Target: a density of states near the Fermi level of 0.338 states/eV per atom, with a tolerance of 0.008 states/eV per atom. Candidates: 10 crystals that contain boron. Each is calculated in turn with PBE+D3(BJ) in GPAW.

The candidates and their mean nearest-neighbour distance, as found in earlier calculations, are these:

\begin{tabular}{lr}
\hline
candidate & mean nearest-neighbour distance (Å) \\
\hline
AuBSe2 (P3m1) & 2.27 \\
AlB3PN3 (P3m1) & 1.68 \\
FeB3N4 (P-6m2) & 1.55 \\
InB3P2N2 (P3m1) & 1.87 \\
ScB3N4 (Pmm2) & 1.50 \\
Ba3B (P6\_3/mcm) & 2.95 \\
B3SbN4 (Pmm2) & 1.47 \\
AlBAs2 (P-3m1) & 2.17 \\
B2TeS2 (P-3m1) & 2.05 \\
BPTe4 (I222) & 2.31 \\
\hline
\end{tabular}

For crystals that contain boron, earlier results show that the density of states near the Fermi level is mostly higher where the mean nearest-neighbour distance is larger. We let this guide the search.

The first candidate is ScB3N4, with a density of states near the Fermi level of 0.136 states/eV per atom. The result is below the target, which points to a crystal with a larger mean nearest-neighbour distance. For AlB3PN3, with a mean nearest-neighbour distance of 1.68 Å, the value obtained is 0.094 states/eV per atom. The rule of thumb fails for AlB3PN3, whose result moved away from the target. The mean nearest-neighbour distance alone does not settle it, so we keep going. Because the result is too low, B2TeS2 is calculated next. Its mean nearest-neighbour distance of 2.05 Å is larger, and it yields 0.284 states/eV per atom. Following a straight line through the last two points, we look for a mean nearest-neighbour distance near 2.16 Å. That leads to AlBAs2 (2.17 Å), with a result of 0.339 states/eV per atom. This crystal meets the target, and the search ends after four runs.